Finding the biaxial strain in the (100) plane that gives Sr2RuSnO6 (I4/m) a prescribed in-plane stress

The in-plane stress of Sr2RuSnO6 (I4/m) is to be brought to −2.496 GPa, with a tolerance of 0.200 GPa, by varying the biaxial strain in the (100) plane. All values are obtained from MACE-MPA-0 calculations in MACE 0.3.16. It is assumed that runs are possible at -1, -0.5, +0.5 and +1 % and at no other settings.

The first run, at −0.5 %, gives −1.203 GPa. The next setting is fixed by the observation that more stretching needs more tensile stress. As the present value is too high, the run is made at −1 %. It gives −2.451 GPa. Since this lies within the tolerance, no further run is needed.